## Finding a target formation energy among crystals that contain indium

We search 14 crystals that contain indium for a formation energy of −0.35 eV/atom, within 0.05 eV/atom. The calculations use r2SCAN in VASP. One candidate is done at a time.

From earlier calculations, the mean nearest-neighbour distance is known for every candidate. It is listed below.

| candidate | structure | mean nearest-neighbour distance (Å) |
|---|---|---|
| Al2In4Sb3N3 | Cm | 2.25 |
| In4Cu7Au | P2/m | 2.65 |
| In3Cu | Cu3Au type | 3.13 |
| Sc2Al3InN6 | C2/m | 2.15 |
| AlInSbN | R3m | 2.16 |
| In6Ni | P4/mmm | 2.82 |
| Al3In2Sb2As3 | R3m | 2.56 |
| InN | zinc blende | 2.17 |
| YGaInN3 | Imm2 | 2.21 |
| Ga2InAs3 | Cm | 2.48 |
| InN | wurtzite | 2.16 |
| TaInO4 | Cmmm | 2.01 |
| InCu7O4 | C2/m | 1.89 |
| In3AsP2 | P3m1 | 2.57 |

For crystals that contain indium, a larger mean nearest-neighbour distance mostly goes with a higher formation energy. We use this to pick the next candidate.

For YGaInN3, the first candidate, the calculation gives −0.64 eV/atom. Too low. Next comes a crystal with a larger mean nearest-neighbour distance, Ga2InAs3 (2.48 Å). Result: −0.42 eV/atom. The last two results define a straight line. It meets the target near a mean nearest-neighbour distance of 2.57 Å. Closest left: In3AsP2, at 2.57 Å, giving −0.37 eV/atom. That is close enough to −0.35 eV/atom. This crystal is the answer.